# Screening of crystals that contain phosphorus for a chosen band gap

The aim is a band gap of 0.51 eV (within 0.05 eV) among 14 crystals that contain phosphorus. PBEsol calculations in SIESTA 5.4.2 treat one candidate at a time. Crystal structures were relaxed beforehand with r2SCAN. Known values of mean atomic mass for all candidates are given in the following table.

```
candidate,mean atomic mass (u)
Al2PN (Pmc2_1),24.7
Al8As5P3 (P2),42.7
NaSnP (P6_3mc),57.6
CuGePS (R3m),49.8
Al3AsPN (Imm2),33.5
Cu2GeSnP4 (I-4),55.3
AlIn3As3P (P3m1),78.4
B2PN (R3m),16.7
Zn3InAs2P (P-6m2),70.3
AlSbAsP (R3m),63.7
TaNb4P5 (Amm2),70.7
In2B3P2N3 (Cm),36.6
Ga5As2P2N (R3m),57.4
Al4AsP3 (Cm),34.5
```

For crystals that contain phosphorus, earlier results show that a higher mean atomic mass mostly goes with a smaller band gap. This trend guides the choice of the next candidate.

The first candidate, AlIn3As3P, gives a band gap of 0.31 eV.

Next is TaNb4P5, whose mean atomic mass of 70.7 u is lower. Its result is 0.00 eV.

This departure for TaNb4P5 shows that mean atomic mass does not fully determine the outcome. We continue with the remaining candidates. A lower mean atomic mass is needed, and CuGePS (49.8 u) is calculated next, returning 0.00 eV.

Since the value is too low, Al2PN is tried next, having a lower mean atomic mass of 24.7 u. It yields 0.52 eV.

Matching the target of 0.51 eV, this crystal is the one sought, found after four runs.